On the choice of pressure that gives Sc2Sb2Te3Se3 (Pm) a desired lattice parameter a

The question here is at which pressure the lattice parameter a of Sc2Sb2Te3Se3 (Pm) reaches 6.82 Å, within 0.01 Å, and calculations with HSE06+D3 in VASP 6.6.1 are used to answer it. Runs are possible at no settings other than 0, 1, 2 and 4 GPa, so the question can be answered only to within the spacing of this set.

The search opens with a run at 1 GPa, which gives 6.99 Å. It is known that pressure usually shortens the lattice parameters. With the current value too high, this fixes the side on which the search must continue, and the run with 2 GPa returned 6.93 Å. Drawing a straight line through the last two points, one expects the target near 3.8 GPa. The run at 4 GPa, the nearest setting to this, yields 6.82 Å. That is close enough to 6.82 Å, so no further run is needed.